**Search for the pressure that gives ScAlGa2O6 (Cm) a target band gap**

The question is at which pressure the band gap of ScAlGa2O6 (Cm) reaches 5.24 eV, within 0.03 eV. Calculations with GLLB-SC in GPAW answer it. The geometries come from a prior relaxation with PBE. No runs can be made at settings other than 0, 2.5, 5 and 10 GPa.

The first setting is 0 GPa. It yields 5.08 eV. Run 1 used the outermost setting. The value was below the target. Settings past this end do not exist. The search therefore continues inward with 2.5 GPa. This run gives 5.25 eV. This lies within the tolerance. The search ends after two runs. By interpolation, the setting for exactly 5.24 eV is about 2.35 GPa.